**Looking through crystals that contain oxygen for a crystal of the right mean nearest-neighbour distance**

The task is to pick, from 10 crystals that contain oxygen, a crystal whose mean nearest-neighbour distance is 2.656 Å, within 0.010 Å. The mean nearest-neighbour distance is computed with r2SCAN in the unnamed plane-wave code, one candidate after another. The table below lists the mean atomic mass of each candidate, which is known in advance.

| candidate | mean atomic mass (u) |
|---|---|
| La4SnPb3O4 (I4mm) | 113.3 |
| LiLaO2 (P6_3/mmc) | 44.5 |
| ZnCd5O6 (R32) | 60.3 |
| ReMoO6 (P4/mmm) | 47.3 |
| LaMg2TaO6 (P4/mmm) | 46.4 |
| SrCaTiPbO6 (I-4) | 47.9 |
| Nb2Cu3O8 (P-1) | 38.8 |
| KScZr2O6 (Pmm2) | 36.2 |
| TaAlO4 (P-4m2) | 45.3 |
| CsS2O6 (Fd-3m) | 32.6 |

To choose the next candidate, it helps that for crystals that contain oxygen a higher mean atomic mass has mostly gone with a larger mean nearest-neighbour distance in earlier results.

Starting with CsS2O6, the calculated mean nearest-neighbour distance is 1.873 Å. The value is below the target. A crystal with a higher mean atomic mass is needed, so I took La4SnPb3O4 (mean atomic mass of 113.3 u), and it gives 2.654 Å. This crystal matches the target within tolerance, which ends the search.